## Crystals of three elements: a search by effective hole mass

Among 15 crystals of three elements, which one has an effective hole mass of 1.262 mₑ, within 0.070 mₑ? Calculations with rev-vdW-DF2 in VASP 6.6.1 check one candidate at a time. All structures had been relaxed with PBEsol first. That is a different method from the one used here. We already have the minimum direct gap of each candidate from earlier calculations. They are listed below.

| candidate | minimum direct gap (eV) |
|---|---|
| Si3Ge3N8 (Pm) | 3.2 |
| ZnPbS2 (R3m) | 1.6 |
| NbVO5 (Cm) | 1.9 |
| KAsO2 (R-3m) | 1.8 |
| KBiO2 (R-3m) | 1.7 |
| Al2GaN3 (I4/mmm) | 3.5 |
| Ga3AlAs4 (I-42m) | 0.7 |
| Si3GeO8 (Immm) | 3.9 |
| ZnPbTe2 (R3m) | 1.4 |
| ZnPbSe2 (R3m) | 1.4 |
| ScInN2 (Pmmn) | 2.0 |
| ScIn5N6 (Cm) | 0.5 |
| YNbO4 (C2/c) | 3.8 |
| Ga2CS (R3m) | 1.1 |
| TiNiSi (half-Heusler) | 1.2 |

We choose by minimum direct gap. For crystals of three elements, a larger minimum direct gap has mostly gone with a larger effective hole mass. We begin with ZnPbTe2 and get 0.384 mₑ. The result is below the target. We pick a crystal with a larger minimum direct gap. This is Si3Ge3N8, at 3.2 eV. It gives 1.248 mₑ. So this is the crystal we wanted. It meets 1.262 mₑ.